**Biaxial strain in the (001) plane and the volume per atom of Ag3Pt (Cu3Au type)**

At which biaxial strain in the (001) plane does the volume per atom of Ag3Pt (Cu3Au type) reach 16.85 Å³, within 0.01 Å³? Calculations with r2SCAN in GPAW answer this. We can compute results at 0, +0.75, +1.5 and +2.25 %, and at no other setting.

We start at +0.75 %. The result is 16.74 Å³. The current result is too low. Because stretching a crystal usually gives it more volume, the search turned to +1.5 %, which gave 16.79 Å³. A linear estimate from the last two runs points to about +2.40 %. We run the closest setting, +2.25 %, and get 16.86 Å³. This matches the target within the tolerance, so the search ends after three runs.

The following table gives every run, in the order of calculation.

| strain (%) | volume per atom (Å³) |
|---|---|
| 0.75 | 16.74 |
| 1.5 | 16.79 |
| 2.25 | 16.86 |